**Required biaxial strain in the (0001) plane for a given strain normal to the plane of MgCO3 (R-3c)**

This memo records a search for the biaxial strain in the (0001) plane at which MgCO3 (R-3c) reaches a strain normal to the plane of -0.422 %, give or take 0.080 %. All runs use PBE+D4 in CP2K. Runs are available only at -1, -0.5, +0.5 and +1 %.

At -1 % the result is 0.823 %.
The value so far is too high. Since a crystal that is stretched in a plane usually gets thinner across it, I moved to -0.5 %, which gave 0.397 %.
A straight line through the last two runs reaches the target at about +0.46 %. The nearest available setting is +0.5 %, which gives -0.411 %.
This value is acceptable, and I stopped the search.